**A search over films with (11-20) faces for a given surface energy**

The question here is which of 11 films with (11-20) faces has a surface energy of 0.60 J/m², within 0.05 J/m². The surface energy is calculated with PBEsol in VASP, one candidate at a time. We already have the mean nearest-neighbour distance of each candidate from earlier calculations. I have listed them here:

```
candidate         crystal structure   film  mean nearest-neighbour distance (Å)
AlGaInSb3(11-20)               P3m1  6.6 Å                               2.6845
AlGaBSb3(11-20)                P3m1  6.2 Å                               2.3796
AlInCdO4(11-20)                 R3m  8.3 Å                               1.9694
ZnPbPN(11-20)                  P3m1  3.8 Å                               2.0649
BeO(11-20)                 wurtzite  6.7 Å                               1.5834
Pb5TeSe4(11-20)                R-3m  8.7 Å                               2.8761
TaWC(11-20)                    P3m1  7.7 Å                               2.0912
Sn5Te4Se(11-20)                R-3m  6.6 Å                               2.9146
Al2GaSb3(11-20)                P3m1  8.7 Å                               2.6524
ScSe(11-20)               NiAs type  3.7 Å                               2.6183
CoPtSeO(11-20)                  R3m  4.6 Å                               1.9948
```

Earlier results for films with (11-20) faces show that those with a larger mean nearest-neighbour distance mostly have a lower surface energy, so I used that to guide the choice. Starting with Sn5Te4Se(11-20), the result was 0.49 J/m². Too low, so the search moved to a smaller mean nearest-neighbour distance. The next candidate, Pb5TeSe4(11-20) with 2.8761 Å, gave 0.35 J/m². Against the rule of thumb, Pb5TeSe4(11-20) took the result further from the target. So the mean nearest-neighbour distance is only part of the picture, and the search continues. Since the result is below the target, I moved to a smaller mean nearest-neighbour distance and took AlGaInSb3(11-20) (2.6845 Å), which gave 0.54 J/m². A linear estimate from the last two results points to a mean nearest-neighbour distance of about 2.6240 Å. I took ScSe(11-20), the nearest of those left with 2.6183 Å, and got 0.70 J/m². The value is too high, so the next choice was Al2GaSb3(11-20), whose mean nearest-neighbour distance is larger at 2.6524 Å. It came out at 0.60 J/m². That matches the target of 0.60 J/m² within the tolerance, so this is the crystal I was looking for. It took five runs to find it.